Among 14 crystals of two elements, the search is for one with a bulk modulus of 230 GPa within 8 GPa, using PBEsol calculations in VASP 6.6.1, one candidate at a time.

Each candidate's volume per atom, known from earlier calculations, appears in the following table.

| candidate | structure | volume per atom (Å³) |
|---|---|---|
| Ag3Sb | Cu3Au type | 18.5 |
| AgI | rock salt | 26.8 |
| Si5C3 | P-4m2 | 12.1 |
| AlAg3 | Cu3Au type | 16.2 |
| ZrCd3 | Cu3Au type | 20.5 |
| CdPb3 | Cu3Au type | 28.2 |
| LaMg3 | Fm-3m | 25.6 |
| GaF3 | R-3c | 11.7 |
| CsCl | CsCl type | 33.7 |
| Ni7Sb | Fm-3m | 11.4 |
| NiSn | P6/mmm | 16.8 |
| KNa | CsCl type | 52.0 |
| FeSi | NiAs type | 10.9 |
| TaAs2 | C2/m | 17.7 |

Among crystals of two elements, a larger volume per atom has mostly gone with a lower bulk modulus in earlier results. The choice of candidates follows this trend.

First in line is AlAg3, whose bulk modulus is 119 GPa.

With the result too low, FeSi is chosen for its smaller volume per atom of 10.9 Å³. It yields 230 GPa.

Thus the crystal being looked for is found after two runs.